This search concerns CsPbI3 (cubic perovskite). We want the pressure at which its volume per atom is 43.9 Å³, within 0.3 Å³. All runs use LDA in Quantum ESPRESSO. Only the settings 0, 1, 2 and 4 GPa can be used for the runs.

At 0 GPa, the first run gives 46.5 Å³. The current value is too high. Because pressure lowers the volume per atom, the next setting is 2 GPa. This run gives 43.0 Å³. The target lies between the results at 0 GPa and 2 GPa. So we try 1 GPa, which lies between them. The result is 44.5 Å³. The target 43.9 Å³ lies between the results for 1 GPa and 2 GPa. These two settings are neighbours. Neither result is within the tolerance. The closest is 1 GPa, with 44.5 Å³. A straight line between the two results reaches the target at about 1.4 GPa.